# Finding the strain along [1-100] under uniaxial stress that gives TiNbAlC (P-3m1) a chosen volume per atom

We want to find the strain along [1-100] under uniaxial stress at which TiNbAlC (P-3m1) has a volume per atom of 14.423 Å³, give or take 0.010 Å³. To do so, we run calculations with PBE in VASP 6.6.1. It helps to keep in mind that the calculations cover just -1.2, 0, +1.2 and +2.4 %, and nothing beyond these settings.

The search opens at +2.4 %, with a result of 14.624 Å³.
With the current result too high, physics offers a clear hint: stretching a crystal usually gives it more volume. Following that hint, the search moves to +1.2 %, which gives 14.526 Å³.
Following a straight line through the latest two runs leads to roughly -0.1 %. At 0 %, the closest setting, the value is 14.427 Å³.
The value now falls within the accepted range around the target, so the search is complete after three runs.